### Setting the elastic constant C11 of Zn2SeS (P-4m2) by adjusting the biaxial strain in the (001) plane

Problem: at which biaxial strain in the (001) plane does the elastic constant C11 of Zn2SeS (P-4m2) reach 127.31 GPa, within 0.60 GPa? I answer this with PBEsol calculations in Quantum ESPRESSO. I can only carry out calculations at -3, -2, -1 and 0 % and at no other setting.

My first calculation is at 0 %, and the result is 122.86 GPa. I began with the setting at the end of the range. The value there is too low, so the remaining candidates all lie on one side, and I continue with −2 %, which gives 129.24 GPa. A straight line through the last two runs reaches the target at about −1.4 %. The nearest available setting is −1 %, which gives 126.06 GPa. The results for −2 % and −1 % lie on either side of the target of 127.31 GPa, and there is no setting between them. Neither is within the tolerance. The closer one is −1 %, with 126.06 GPa. By linear interpolation the target corresponds to about −1.4 %.